Matching a set band gap among crystals that contain aluminium

Among 15 crystals that contain aluminium, the search looks for a band gap of 0.58 eV, within 0.07 eV. Each candidate is calculated in turn with GAM in VASP 6.6.1. Known mean nearest-neighbour distance of the candidates, from earlier calculations, is listed below.

```
candidate,mean nearest-neighbour distance (Å)
AlGa3P2N2 (I4/mmm),2.355
AlFeO3 (R3c),1.908
Sr2NbAlO6 (Fm-3m),2.114
TiAl3Ni2 (P4/mmm),2.547
AlCuS2 (P6_3/mmc),2.229
AlCuRu2 (Heusler),2.589
Al6Sb2AsP3 (P3m1),2.446
Sc2Al3InN6 (P-3m1),2.140
AlGaPN (I-4m2),2.288
AlAgO2 (P6_3/mmc),2.004
Al7Sb3As4 (R3m),2.550
AlCuPd2 (I4/mmm),2.653
Al2NiAg (Heusler),2.650
Al5Sb3P2 (R3m),2.504
Al6C3N2 (R-3m),1.903
```

Among crystals that contain aluminium, a larger mean nearest-neighbour distance has mostly gone with a smaller band gap in earlier results, and the choice follows this.

First: Al2NiAg, with a band gap of 0.00 eV.

To bring the value up, Al5Sb3P2 follows, whose mean nearest-neighbour distance of 2.504 Å is smaller. Result: 0.34 eV.

Joining the last two results by a straight line points to a mean nearest-neighbour distance of about 2.401 Å. Among the rest, Al6Sb2AsP3, at 2.446 Å, is closest. Its result is 0.60 eV.

This is the crystal that was sought, and the search ends.